Selecting from crystals that contain oxygen by electronic permittivity

There are 11 crystals that contain oxygen to choose from. We want an electronic permittivity of 3.1, with a tolerance of 0.2. VASP computes one candidate at a time with PBE+D3(BJ).

Earlier calculations give the minimum direct gap of each candidate. The table lists these values.

```
candidate  structure  minimum direct gap (eV)
CrO3            Ama2                     2.00
Li2MgO2        P-3m1                     5.24
AlGaO3           R3m                     1.94
LiS2ClO2        Imm2                     2.14
InBrO           Pmmn                     2.19
Si2CO2         I-4m2                     2.77
LuIO          P4/nmm                     3.48
LiAsO2          P4mm                     1.56
LuScBr2O2       P4mm                     3.82
ZnCd2SnO4       Amm2                     1.54
SnO           Pmn2_1                     1.88
```

We limit the rule to crystals that contain oxygen. For these, earlier results show that a larger minimum direct gap mostly means a lower electronic permittivity. The next candidate is chosen accordingly.

The search begins with SnO. It gives 7.5. The result lies above the target. So we move to a larger minimum direct gap. LuScBr2O2, with 3.82 eV, gives 4.6. A linear estimate asks for a minimum direct gap of about 4.82 eV. Of the remaining crystals, Li2MgO2 is nearest, with 5.24 eV. This gives 3.0. This matches the target of 3.1. The crystal sought is found after three runs.